The volume per atom of SiO2 (C2/c) is to be brought to 12.25 Å³, within 0.02 Å³, by adjusting the biaxial strain in the (001) plane. Each run is a PET-OMat-S calculation in UPET. The settings open to calculation are restricted to 0, +0.75, +1.5 and +2.25 %.

Starting at 0 %, one obtains 11.87 Å³.
Given that stretching a crystal usually gives it more volume, a value that is too low points towards +0.75 %. The run at that setting gives 12.01 Å³.
A linear estimate from the last two results places the target near +2.04 %. The closest setting that can be used is +2.25 %, which yields 12.26 Å³.
That result lies within the tolerance, and the search is complete.